To find out at which biaxial strain in the (0001) plane the minimum direct gap of Al2GaInO6 (R3) equals 2.801 eV within 0.008 eV, a series of PBE runs was made in VASP. We only have calculations at -0.5, 0, +0.5 and +1 %, so those are the settings to choose from.

A first calculation at 0 % comes out at 2.909 eV.

That is too high, and one run doesn't show which way to go, so a second run follows at −0.5 %. It gives 2.959 eV.

A straight line through the last two runs reaches the target at about +1.08 %. The nearest available setting is +1 %, which gives 2.800 eV.

That result is within the tolerance, which ends the search.